Calculations with AM05 in SIESTA 5.4.2 locate the biaxial strain in the (0001) plane at which the maximum atomic spin moment of HfFe2 (P6_3/mmc) comes to 1.70 μB, accepting a deviation of 0.01 μB. The structures come from a prior relaxation with PBEsol. We compute this quantity only at -2, -1, 0, +1 and +2 %.

Starting at 0 %, we obtain a value of 1.65 μB. A second run at -1 % gives 1.61 μB. It is needed because the first value is too low and one run does not show which way to move. The straight line through the two most recent points crosses the target at roughly +1.3 %. Running at +1 %, as close as the settings allow, gives 1.67 μB. A linear estimate from the last two runs puts the target near +2.0 %, so we run at +2 %, the closest available setting, and obtain 1.70 μB. This run satisfies the tolerance and completes the search.